**Effect of biaxial strain in the (0001) plane on the band gap of WMoSe2S2 (P3m1)**

The aim is the biaxial strain in the (0001) plane giving WMoSe2S2 (P3m1) a band gap of 1.345 eV, within 0.007 eV, found by HSE06 calculations in PySCF 2.15.1. Before these calculations, the structures were relaxed with PBE+D3(BJ). The runs are restricted to -4.5, -3, -1.5 and 0 %.

A first calculation at 0 % yields 1.197 eV. Since the result at the extreme setting was already too low, the search continues on the one remaining side with −3 %, which gives 1.281 eV.

A straight line through the last two runs reaches the target at about −5.3 %, and the nearest available setting, −4.5 %, gives 1.345 eV. This is within the tolerance of the target, and the search ends.

A complete list of the runs, in the order made, follows.

| strain (%) | band gap (eV) |
|---|---|
| 0 | 1.197 |
| −3 | 1.281 |
| −4.5 | 1.345 |